### How the share of Ge replaced by Si must be set to reach the wanted formation energy in Zr3Ge3N8 (C2)

Problem: at which share of Ge replaced by Si does the formation energy of Zr3Ge3N8 (C2) reach -0.7941 eV/atom, to within 0.0200 eV/atom? This is answered by calculations with PET-OMat-S+D3(BJ) in UPET 0.3.1. Only 0, 33.3, 66.7 and 100 % may be used as settings for the runs.

We start at 100 % and obtain -1.2996 eV/atom.

Since the first run was already at an end of the range and came out too low, all remaining settings lie on one side. 33.3 % is next and gives -0.9358 eV/atom.

A linear estimate from the last two runs puts the target near 7 %. We take the closest setting, 0 %, and obtain -0.8044 eV/atom.

That lies within the tolerance, and the search is complete after three runs.